### Which of the crystals that contain yttrium has the wanted Debye temperature

Here the target is a Debye temperature of 297 K, within 10 K. There are 9 crystals that contain yttrium to choose from. We work through them one at a time with MACE-MPA-0 in MACE.

We start from the mean atomic mass, which is known for all candidates:

```
candidate             mean atomic mass (u)
YPdBi (half-Heusler)                134.77
YTl3 (Cu3Au type)                   175.51
YScTi2O6 (P-3m1)                     32.56
Y2Mn2AlSb (Amm2)                     72.74
Y2HfSiO7 (Cm)                        45.13
Y2ZnO4 (R3m)                         43.88
YSc2Al3N6 (Cm)                       28.65
YPtSn2 (P4/mmm)                     130.35
YGaO3 (Pnma)                         41.33
```

Earlier work on crystals that contain yttrium helps here. In those crystals, the Debye temperature mostly falls as the mean atomic mass rises. So we pick candidates accordingly. YTl3 comes first. Its Debye temperature is 157 K. That is too low. So we pick a crystal with a lower mean atomic mass: YPdBi, whose mean atomic mass is 134.77 u. It gives 212 K. Drawing a straight line through the last two results suggests a mean atomic mass of about 71.81 u. Next is Y2Mn2AlSb, which comes nearest with 72.74 u. It returns 293 K. So this crystal is the one sought. We stop here.